### How to find the biaxial strain in the (0001) plane that gives Zn4SeS3 (P3m1) a wanted volume per atom

Here we search for the biaxial strain in the (0001) plane that gives Zn4SeS3 (P3m1) a volume per atom of 20.920 Å³, with a tolerance of 0.020 Å³, by running Stillinger-Weber calculations in LAMMPS. Runs are available at 0, +0.5, +1 and +1.5 % and at no other settings.

We start at 0 % and get 20.599 Å³. Our current value is too low. Because stretching a crystal usually gives it more volume, the next run uses +0.5 %, and the result is 20.708 Å³. A straight line through the last two runs reaches the target at about +1.47 %. The nearest available setting is +1.5 %, which gives 20.928 Å³. That result is close enough to 20.920 Å³, and we can stop.